Which of 12 crystals that contain yttrium reaches a band gap of 3.3 eV? A deviation of up to 0.2 eV is accepted. The candidates are calculated one after the other, using HSE06 in the unnamed code. Before these calculations, all structures were relaxed with r2SCAN. The mean atomic mass is available for all candidates. The table shows it.

| candidate | structure | mean atomic mass (u) |
|---|---|---|
| LaYAl2O6 | R32 | 38 |
| YVO4 | I4_1/amd | 34 |
| LaYGa2O6 | I-42m | 46 |
| Y2O3 | P-3m1 | 45 |
| YCuO2 | R-3m | 46 |
| KYS2 | R-3m | 48 |
| YSc2In2N5 | C2/m | 48 |
| YGe | Cmcm | 81 |
| YSc2Ga2InN6 | Cm | 43 |
| Y2InCu3O6 | C2/m | 48 |
| Y3HfN4 | Cmmm | 63 |
| YNbO4 | C2/m | 41 |

Guide for the search: earlier results for crystals that contain yttrium. In these, the band gap is mostly smaller where the mean atomic mass is higher.

Run 1: Y2O3. Result: 5.7 eV. Too high. The next pick is Y3HfN4, whose mean atomic mass is higher, at 63 u. It gives 0.0 eV. The last result is too low. A crystal with a lower mean atomic mass is next. This is LaYGa2O6, with a mean atomic mass of 46 u. It gives 5.1 eV. The last result is too high. A crystal with a higher mean atomic mass is next. This is KYS2, with a mean atomic mass of 48 u. It gives 3.3 eV. The condition is fulfilled by this crystal. No further candidates are examined.